I search for the biaxial strain in the (001) plane that gives La2Ti2O7 (Fd-3m) a volume per atom of 13.01 Å³, within 0.03 Å³. The runs use MACE-MPA-0 in MACE. The available runs cover -1, 0, +1 and +2 %, with nothing in between.

I start at 0 % and get 13.09 Å³.

At this point the result is too high, and stretching a crystal usually gives it more volume. That points to −1 %, and the run there gives 12.95 Å³.

Although 13.01 Å³ falls between the results for the neighbouring settings −1 % and 0 %, neither of them comes within the tolerance, so the search ends without a match. Of the two, −1 % comes closest with 12.95 Å³, and interpolating linearly between them puts the target near −0.6 %.